This search looks for a transverse speed of sound of 1.51 km/s, within 0.05 km/s, among 11 crystals that contain antimony, calculating one candidate at a time with LDA in CP2K 2026.2.

Each candidate's mean atomic mass is known in advance and listed below.

```
candidate       structure  mean atomic mass (u)
Bi3Sb                  Pm                 187.2
Al4SbAs3               Cm                  56.8
ScAlSb2O6             R3m                  41.1
Al4SbAs3             P3m1                  56.8
Al2GaSb3             P3m1                  81.5
InSb          zinc blende                 118.3
AlGaIn2Sb4           Pmm2                 101.7
AlGa2SbAs2           P3m1                  73.0
Al2In2SbAsP2         Pmm2                  67.8
Al2Ga2Sb3As           R3m                  79.2
In3SbAs2            I-4m2                 102.7
```

Among crystals that contain antimony, earlier results link a higher mean atomic mass to a lower transverse speed of sound in most cases. The search uses this. The search starts with Al2Ga2Sb3As, which gives 2.68 km/s. Since the result lies above the target, Bi3Sb comes next, with a higher mean atomic mass of 187.2 u. Its value is 1.48 km/s. This crystal fits the target, and no further candidates are needed.